**Tuning the volume per atom of NaInS2 (R-3m) by share of Na replaced by Ag**

At which share of Na replaced by Ag does the volume per atom of NaInS2 (R-3m) reach 19.3 Å³, within 0.1 Å³? This is determined by calculations with PBEsol in Quantum ESPRESSO. No settings other than 0, 33.3, 66.7 and 100 % can be run.

Starting at 0 %, a value of 20.7 Å³ is found. The first run was made at an end of the available range and gave a value that was too high, so only settings on one side remain. 33.3 % was run next and gave 20.1 Å³.

The last two runs, joined by a straight line, put the target near 78 %. At 66.7 %, the nearest available setting, 19.6 Å³ is obtained. The linear estimate is about 87 %. Nearest setting: 100 %. Result: 19.1 Å³. Neither 66.7 % nor 100 % gives a result within the tolerance, although the target of 19.3 Å³ lies between their results and no setting exists between the two. Closest result: 19.1 Å³, for 100 %. The target would be reached at about 87 % on a straight line between the two results.